### Finding a crystal with a wanted bulk modulus among crystals of space group Pm-3m

There are 16 crystals of space group Pm-3m to choose from, and the one wanted has a bulk modulus of 75 GPa, to within 4 GPa. Its bulk modulus is found by calculations with rev-vdW-DF2 in CP2K, done for one candidate after another.

The table below lists the volume per atom of each candidate, taken from earlier calculations.

```
candidate  volume per atom (Å³)
Sc3GaGe                   24.97
La4Se3S                   27.68
Zr4Se3S                   19.82
Ta3InC                    16.25
Sc3InC                    18.57
Se                        22.86
Sc3GaSi                   24.15
Sc3GaC                    17.69
S                         17.34
Bi                        35.91
Pb4TeS3                   30.06
Sb                        31.10
Pb4Te3S                   34.14
Na4HF3                    12.65
Ti3InC                    15.18
Sc4Se3S                   19.58
```

Earlier results for crystals of space group Pm-3m show that those with a larger volume per atom mostly have a lower value of the bulk modulus. This was used to guide the choice of candidates.

Sb is calculated first, with a result of 51 GPa. The value is too low. The next choice is therefore La4Se3S, which has a smaller volume per atom of 27.68 Å³, and its result is 76 GPa. This is within the tolerance of the target, so this crystal is the one that was looked for.